**Determination of the biaxial strain in the plane normal to [111] at which BeS (zinc blende) attains a target pressure**

The question addressed here was at which biaxial strain in the plane normal to [111] the pressure of BeS (zinc blende) would equal -0.64 GPa to within 0.10 GPa. It was answered with r2SCAN calculations in the unnamed code. The grid of settings comprised +0.42, +0.83, +1.25, +1.67, +2.08 and +2.5 % only.

The first run, at +0.83 %, gave -1.28 GPa.

The value obtained so far was too low. Since stretching a crystal lowers the pressure in it, the next run used +0.42 %, which gave -0.66 GPa.

This lay close enough to the target of -0.64 GPa, and the search stopped after two runs.